Finding the pressure that gives Li2BiSbS4 (Pmma) its desired mean nearest-neighbour distance

Calculations with r2SCAN, performed in VASP 6.6.1, are used to locate the pressure at which Li2BiSbS4 (Pmma) has a mean nearest-neighbour distance of 2.665 Å, within 0.001 Å. Calculations are available only at the following settings: 0, 0.5, 1 and 1.5 GPa.

An initial run is made at 0 GPa, and it gives 2.675 Å. It is well established that pressure usually brings the atoms closer together. As the current result was too high, the setting 0.5 GPa was the sensible next choice, and it returned 2.671 Å. That moved in the right direction, though not sufficiently. Continuing to 1.5 GPa yields 2.661 Å. Drawing a straight line through the last two points places the target near 1.10 GPa. The run is made at 1 GPa, the nearest possible setting, and returns 2.666 Å. The result falls within the tolerance, which concludes the search.